### Crystals of space group Pmm2: selection of a crystal with a given Debye temperature

For 10 crystals of space group Pmm2, the task is to find one whose Debye temperature equals 198.14 K within 10.00 K, by calculating the Debye temperature of single candidates in SevenNet with SevenNet-l3i5. The mean nearest-neighbour distance of each candidate is known from earlier calculations and is listed below.

```
candidate     mean nearest-neighbour distance (Å)
Al3BSb2As2                                  2.443
Ca2In2O5                                    2.103
In3SbAsP                                    2.666
KLaZr2O6                                    2.198
KLaHf2O6                                    2.187
ZnBe2CdTeSe3                                2.391
VWN2                                        2.123
Si7C                                        2.151
Zn2Cd2TeSe3                                 2.572
Cs2TaNbO6                                   2.141
```

In earlier results for crystals of space group Pmm2, the mean nearest-neighbour distance and the Debye temperature mostly move in opposite directions: a larger mean nearest-neighbour distance goes with a lower Debye temperature. This trend is used in selecting the next candidate.

The search begins with ZnBe2CdTeSe3, giving 252.81 K. To bring the value down, the search moved to a larger mean nearest-neighbour distance: Al3BSb2As2, with 2.443 Å, gave 283.58 K. Against the expected trend, Al3BSb2As2 moved the value further from the target. Factors other than the mean nearest-neighbour distance therefore play a part, and the search goes on. As the last result is too high, Zn2Cd2TeSe3, with a larger mean nearest-neighbour distance (2.572 Å), was calculated next and gave 196.23 K. The target of 198.14 K is thereby met within the tolerance, and this crystal is identified as the one sought.